Take Mg2TeSe (I-42d). Which biaxial strain in the (001) plane gives it an in-plane stress of 0.468 GPa, to within 0.090 GPa? We'll find out by running PBEsol in the unnamed code. Runs are possible at -2.4, -1.2, +1.2 and +2.4 %. That's the full list.

We start at -1.2 %. That gives -0.459 GPa. Right now we are too low. Here is the physics: more stretching needs more tensile stress. That points to +2.4 %. The result is 0.773 GPa. Draw a straight line through the last two runs. It hits the target at about +1.5 %. The nearest setting we can use is +1.2 %. There we get 0.410 GPa. Close enough to 0.468 GPa. We can stop.